# Which of the crystals of space group Pmm2 meets a target band gap

Target: a band gap of 0.80 eV, within 0.06 eV. Candidates: 10 crystals of space group Pmm2. Method: PBEsol in the unnamed plane-wave code, one candidate per run.

Known mean atomic masses of the candidates:

```
candidate,mean atomic mass (u)
SrCaAsI,82
Sr2AlGaGe2,70
Nb2O5,38
AgPtW2,168
Ni2PtSi2Ge,74
Na2AgAuTeSe,93
Al2CdAg5,88
Sr2TiSnO6,44
Al5InSb6,82
Al6Sb3AsP2,55
```

The choice draws on earlier results for crystals of space group Pmm2: there, a higher mean atomic mass usually comes with a smaller band gap.

The search starts with AgPtW2, which gives 0.00 eV.

The value falls short of the target, which points to a lower mean atomic mass. Na2AgAuTeSe, with 93 u, gives 0.00 eV.

Since the result lies below the target, Al6Sb3AsP2 comes next, with a lower mean atomic mass of 55 u. Its value is 0.79 eV.

That matches the target of 0.80 eV, so this is the crystal sought. The search ends after three runs.